One at a time, 12 crystals of space group Cm that contain nitrogen are calculated with B3LYP in VASP until one has a band gap of 4.77 eV, within 0.10 eV. Relaxation of the structures was done separately, with PBEsol. Known values of mean atomic mass for the candidates:

| candidate | mean atomic mass (u) |
|---|---|
| Y2ScAlGaN5 | 38.95 |
| GaAlN2 | 31.18 |
| ScAl3N4 | 22.74 |
| Al3InN4 | 31.47 |
| Sc3AlGa2N6 | 32.11 |
| Sc3AlGaBN6 | 27.20 |
| GaAl3N4 | 25.84 |
| Sc2AlInN4 | 35.97 |
| YSc2Ga3N6 | 39.34 |
| YAl3N4 | 28.23 |
| Sc4AlInN6 | 33.81 |
| YSc2In3N6 | 50.61 |

In earlier results for crystals of space group Cm that contain nitrogen, mean atomic mass and band gap mostly move in opposite directions, a higher mean atomic mass coming with lower values of band gap. The next candidate is chosen accordingly.

The search starts with Sc4AlInN6: 2.21 eV. The value is too low, so ScAl3N4 is tried next for its lower mean atomic mass of 22.74 u. It gives 5.59 eV. The last two results, joined by a straight line, suggest a mean atomic mass of about 25.43 u. Among the rest, GaAl3N4 (25.84 u) is nearest. It gives 5.38 eV. The value is too high, so GaAlN2 is tried next for its higher mean atomic mass of 31.18 u. It gives 4.77 eV. Being close enough to 4.77 eV, this crystal ends the search.